**Finding the strain along [11-20] under uniaxial stress that gives TlBiS2 (R-3m) a target density**

We want the strain along [11-20] under uniaxial stress at which TlBiS2 (R-3m) has a density of 7.89 g/cm³, give or take 0.01 g/cm³. The runs below use LDA in SIESTA 5.4.2. Only the following settings are available for the runs: -3.6, -2.4, -1.2 and 0 %.

At 0 % the result is 7.80 g/cm³.

The value so far is too low. Since stretching a crystal usually lowers its density, the next setting to try is -2.4 %, and that gives 7.86 g/cm³.

Drawing a straight line through the last two points puts the target near -3.6 %. The closest setting I can use is -3.6 %, and it gives 7.89 g/cm³.

The result is within the tolerance around the target, which ends the search after three runs.